Finding which of the 16 crystals of space group C222 has a formation energy of -1.0369 eV/atom, within 0.1000 eV/atom, meant calculating the candidates one after the other, which I did with PBE in Quantum ESPRESSO 7.5.

From earlier calculations, the mean nearest-neighbour distance of each candidate is already known, as the table below shows.

```
candidate    mean nearest-neighbour distance (Å)
HfTa2Si6                                    2.60
HfTiGe2O8                                   1.93
YSc4Ga2InN8                                 2.22
Ti2NbGe6                                    2.68
Si2Ge3Pb                                    2.50
Zr2NbGe6                                    2.74
ZrTi3S8                                     2.42
Zr2GeO6                                     1.85
Al4Ga2As4PN                                 2.26
ZrGe3O8                                     1.93
ZrHfTi2O8                                   2.00
ZrHf3O8                                     2.07
AgPdSn8                                     2.84
NiAuSn8                                     2.76
HfTi3O8                                     1.95
PdPtSn8                                     2.83
```

In earlier results for crystals of space group C222, the ones with a larger mean nearest-neighbour distance mostly have a higher formation energy too, so I picked candidates with that in mind. For HfTiGe2O8, the first one I calculated, the result was -2.3544 eV/atom. Being too low, the result pointed to a crystal with a larger mean nearest-neighbour distance. That was Al4Ga2As4PN, at 2.26 Å, with a result of -0.4695 eV/atom. From a straight line through the last two results I estimated a mean nearest-neighbour distance of about 2.16 Å, and YSc4Ga2InN8, at 2.22 Å, was the closest one still untried. Its result was -1.0444 eV/atom. This time the result was -1.0444 eV/atom for YSc4Ga2InN8, close enough to -1.0369 eV/atom, and three runs had been enough.